We searched 9 crystals with the spinel structure that contain oxygen for one with an elastic constant C12 of 109.5 GPa (within 5.0 GPa). Candidates were calculated one after another with PET-OMat-S in UPET 0.3.1. Each candidate's volume per atom had been calculated earlier. These values are given below.

```
candidate  volume per atom (Å³)
Al2PdO4                    10.7
SiSn2O4                    14.3
Rb2WO4                     20.9
ZrFe2O4                    12.6
Ag2WO4                     15.4
Al2NiO4                     9.7
LiCo2O4                     9.3
K2WO4                      18.7
Mn2SiO4                    10.9
```

The choice followed earlier results for crystals with the spinel structure that contain oxygen, in which a larger volume per atom was mostly accompanied by a lower elastic constant C12.

1. We started with Al2PdO4, which gave 177.3 GPa.
2. Since the result was too high, we chose Ag2WO4, with a larger volume per atom (15.4 Å³). Its result was 67.7 GPa.
3. Joining the last two results by a straight line gave a volume per atom of about 13.6 Å³. We took SiSn2O4, the nearest remaining candidate at 14.3 Å³, and got 97.2 GPa.
4. A straight line through the last two results put the target at a volume per atom of about 13.8 Å³. The nearest remaining candidate was ZrFe2O4 (12.6 Å³), which gave 122.4 GPa.

The search was closed after four runs without finding a suitable crystal. To reach 109.5 GPa, the volume per atom would have had to lie between 12.6 Å³ and 14.3 Å³, going by the rule and the results obtained. The untried candidates all fell outside this range. The closest value recorded was 97.2 GPa, for SiSn2O4.